## Selection of a crystal with a given maximum instantaneous d-shell moment from crystals that contain iron

Among 11 crystals that contain iron, a crystal with a maximum instantaneous d-shell moment of 2.84 μB (tolerance 0.07 μB) is sought. Candidates are calculated one after the other with PBEsol+DMFT using w2dynamics. The geometries used here had been relaxed with r2SCAN. The DMFT results are for the paramagnetic state at 600 K. The maximum lasting d-shell moment of each candidate is known from earlier calculations and is listed in the following table.

| candidate | max. lasting moment of a d shell (μB) |
|---|---|
| Fe2CoGe (F-43m) | 2.5 |
| TiFe2Si (Heusler) | 0.0 |
| Fe2RuSn (F-43m) | 2.6 |
| FePbO2 (Cmcm) | 3.7 |
| LaFeO3 (R-3c) | 4.6 |
| Fe7Cu (Fm-3m) | 1.9 |
| GaFe3 (Cu3Au type) | 1.8 |
| ZrFeCo (Imma) | 1.1 |
| Sr2LuFeO6 (Fm-3m) | 2.9 |
| FeCo2Ge (Heusler) | 2.6 |
| Fe3Ge (P6_3/mmc) | 1.6 |

For crystals that contain iron, a larger maximum instantaneous d-shell moment has mostly been found together with a larger maximum lasting d-shell moment in earlier results, and candidates are chosen on this basis.

1. The first crystal calculated is Fe2CoGe, with a maximum instantaneous d-shell moment of 2.71 μB.
2. Too low a value calls for a larger maximum lasting d-shell moment, and Fe2RuSn, with 2.6 μB, is calculated next, yielding 2.82 μB.

This crystal is accordingly taken as the one that was looked for, and no further crystals are examined.